At which biaxial strain in the (001) plane does the strain normal to the plane of AlAsO4 (I-4) reach -0.592 %, within 0.100 %? I ran PBE calculations in CP2K to find out. Calculations were possible at -1.6, -0.8, +0.8 and +1.6 %, and at no other settings.

Starting point -0.8 %, result 0.655 %. The value so far is too high. Since a crystal that is stretched in a plane usually gets thinner across it, the next run goes to +1.6 %, which gives -1.250 %. A linear estimate gives about +0.77 %. The closest available setting is +0.8 %, with -0.652 %. Good enough. The search ends here, after three runs in total.